**Which of the crystals that contain carbon has the wanted density**

This search runs through 16 crystals that contain carbon, one calculation at a time, until one has a density of 6.078 g/cm³, within 0.400 g/cm³. All calculations use rev-vdW-DF2 in CP2K 2026.2. The mean atomic mass of every candidate is already known and is listed in the table below.

```json
[
  {"candidate": "Y3TlC", "structure": "Pm-3m", "mean atomic mass (u)": 96.6},
  {"candidate": "WC", "structure": "WC type", "mean atomic mass (u)": 97.9},
  {"candidate": "Hf2CN", "structure": "P4/mmm", "mean atomic mass (u)": 95.7},
  {"candidate": "Si6Ge2Sn3C", "structure": "Cm", "mean atomic mass (u)": 56.8},
  {"candidate": "ZrTaC2", "structure": "R-3m", "mean atomic mass (u)": 74.0},
  {"candidate": "Si4Ge3Pb2C3", "structure": "P3m1", "mean atomic mass (u)": 65.1},
  {"candidate": "Si4Ge2PbC3", "structure": "R3m", "mean atomic mass (u)": 50.1},
  {"candidate": "SnC", "structure": "wurtzite", "mean atomic mass (u)": 65.4},
  {"candidate": "TiTa2CN2", "structure": "Amm2", "mean atomic mass (u)": 75.0},
  {"candidate": "Ti2CN", "structure": "R-3m", "mean atomic mass (u)": 30.4},
  {"candidate": "Ti3Nb3Al2C4", "structure": "P-3m1", "mean atomic mass (u)": 43.7},
  {"candidate": "Si5Ge2C3", "structure": "P3m1", "mean atomic mass (u)": 32.2},
  {"candidate": "TaC", "structure": "rock salt", "mean atomic mass (u)": 96.5},
  {"candidate": "Ta2V2WC5", "structure": "R-3m", "mean atomic mass (u)": 70.8},
  {"candidate": "YRe2GeC", "structure": "Cmcm", "mean atomic mass (u)": 109.2},
  {"candidate": "TaNbC2", "structure": "R-3m", "mean atomic mass (u)": 74.5}
]
```

Earlier results for crystals that contain carbon show that those with a higher mean atomic mass mostly have a higher density as well. This trend guides the choice among the candidates.

1. We start with Si6Ge2Sn3C. Its density is 4.200 g/cm³.
2. To bring the value up toward the target, we take SnC, with a higher mean atomic mass of 65.4 u. Its result is 6.494 g/cm³.
3. Joining the last two results with a straight line points to a mean atomic mass near 63.8 u. The closest remaining candidate is Si4Ge3Pb2C3, at 65.1 u, which yields 5.854 g/cm³.

This result is within the tolerance, and so this crystal is the answer to the search.